At which biaxial strain in the (0001) plane does IrRu (P-3m1) have a density of 17.684 g/cm³, to within 0.040 g/cm³? Calculations with r2SCAN in VASP are used to answer this. At present, the calculations can be carried out at -3, -2, -1 and 0 % only.

The search begins at 0 %, which gives 17.471 g/cm³. So far the result is too low. It is known that stretching a crystal usually lowers its density. Following this, the search moves to −2 % and obtains 17.945 g/cm³. Next, −1 % is chosen as the setting nearest to −0.9 %, where a straight line through the last two runs meets the target. It gives 17.704 g/cm³. The search is complete after three runs, since the value meets the tolerance.